### Finding the share of Ir replaced by Co that gives IrSi (Pnma) a target mean nearest-neighbour distance

Target: a mean nearest-neighbour distance of 2.3054 Å for IrSi (Pnma), within 0.0080 Å. I vary the share of Ir replaced by Co and calculate with PBEsol, using Quantum ESPRESSO. I have no settings other than 0, 25, 50 and 100 % to work with.

I begin with 100 % and get 2.2563 Å.

I started at one end of the available settings and the value was too low. Every remaining setting lies on one side. With 50 % the value is 2.3104 Å. That meets the target of 2.3054 Å, and I end the search.